**Finding the pressure at which RuO4 (C2/c) reaches a given band gap**

At which pressure does the band gap of RuO4 (C2/c) come to 1.945 eV, to within 0.020 eV? We answer this question with rev-vdW-DF2 calculations in VASP. Runs may be carried out at 0, 2, 4, 6 and 8 GPa, and at no other settings.

A first calculation at 0 GPa gives a value of 2.331 eV.

The first run was made at the extreme setting, and the value obtained is too high. Only settings on one side remain, so 4 GPa is taken next. It gives 2.092 eV.

A straight line through the last two runs reaches the target at about 6.5 GPa. The nearest available setting is 6 GPa, which gives 2.013 eV.

From a linear estimate based on the last two runs, the target should be reached at about 7.7 GPa. The run at 8 GPa, the nearest possible setting, gives 1.941 eV.

This lies within the tolerance of the target, and the search ends here after four runs.